Density across crystals of space group P6/mmm and choice of a crystal with the wanted value

Calculations with LDA (unnamed code) were run on one candidate after the other to find which of 11 crystals of space group P6/mmm has a density of 3.75 g/cm³, with a tolerance of 0.40 g/cm³. For each candidate, the known mean atomic mass is given in the following table.

```json
[
  {"candidate": "Ga", "mean atomic mass (u)": 70},
  {"candidate": "Pd", "mean atomic mass (u)": 106},
  {"candidate": "AgB2", "mean atomic mass (u)": 43},
  {"candidate": "MgB2", "mean atomic mass (u)": 15},
  {"candidate": "P", "mean atomic mass (u)": 31},
  {"candidate": "CoSn", "mean atomic mass (u)": 89},
  {"candidate": "NbAu2", "mean atomic mass (u)": 162},
  {"candidate": "Hf", "mean atomic mass (u)": 178},
  {"candidate": "Sc", "mean atomic mass (u)": 45},
  {"candidate": "Mn", "mean atomic mass (u)": 55},
  {"candidate": "NaHg2", "mean atomic mass (u)": 141}
]
```

For crystals of space group P6/mmm, earlier results indicate that the density is mostly higher where the mean atomic mass is higher. This relation was used to choose candidates.

The first candidate is Pd, with a calculated density of 12.21 g/cm³. The value lies above the target. The search therefore moves to MgB2, whose mean atomic mass of 15 u is lower, and obtains 2.76 g/cm³. Next, P is chosen, since its mean atomic mass of 31 u lies nearest to 25 u, where a straight line through the last two results meets the target. It gives 3.75 g/cm³. Because this result lies within the tolerance, this crystal is the one sought, identified after three runs.